**The strain along [111] under uniaxial stress needed for a set density of Sc3TiN4 (Pm-3m)**

Runs with r2SCAN in the unnamed plane-wave code are to find the strain along [111] under uniaxial stress at which the density of Sc3TiN4 (Pm-3m) is 4.52 g/cm³, within 0.01 g/cm³. Settings other than 0, +1, +2 and +3 % cannot be run.

Run 1, at +3 %, gives 4.49 g/cm³.

So far the value is too low. It is known that stretching a crystal usually lowers its density, so the next run uses +1 % and gives 4.55 g/cm³.

A straight line through the last two runs reaches the target near +2.0 %. The nearest available setting is +2 %, which gives 4.52 g/cm³.

This is within tolerance, and the search ends after three runs.

The table lists each run in sequence.

| strain (%) | density (g/cm³) |
|---|---|
| 3 | 4.49 |
| 1 | 4.55 |
| 2 | 4.52 |